The question: at which pressure does the density of TaVSe5 (I4mm) reach 4.31 g/cm³, within 0.06 g/cm³? We answer it with LDA calculations in SIESTA. Only 0, 1.5, 3 and 6 GPa can be used as settings.

We start at 0 GPa. The result is 4.17 g/cm³. So far the value is too low. Physics helps here: pressure raises the density. The next run therefore uses 3 GPa and gives 4.49 g/cm³. A straight line through the last two runs reaches the target at about 1.3 GPa. The nearest available setting is 1.5 GPa. It gives 4.31 g/cm³. This meets the target of 4.31 g/cm³. The search took three runs.

All runs so far are collected in the table below, in order.

| pressure (GPa) | density (g/cm³) |
|---|---|
| 0 | 4.17 |
| 3 | 4.49 |
| 1.5 | 4.31 |